### Finding the biaxial strain in the (100) plane that gives Al2Ga4As5P (Cm) a chosen volume per atom

For Al2Ga4As5P (Cm), what biaxial strain in the (100) plane gives a volume per atom of 23.03 Å³ within 0.07 Å³? Calculations with GFN1-xTB, done in tblite 0.8.0, will tell us. Runs were not possible at arbitrary settings. We could use -1.5, 0, +1.5 and +3 % and no others.

At +3 %, the starting point, the calculation yields 23.98 Å³. The result so far is too high. Since stretching a crystal usually gives it more volume, the next setting should lie on the side that corrects this, so we ran 0 %, which gave 22.98 Å³. That is close enough to the target of 23.03 Å³, and no further runs were needed. In total the search took two runs. For exactly 23.03 Å³, interpolation between the runs points to roughly +0.15 %.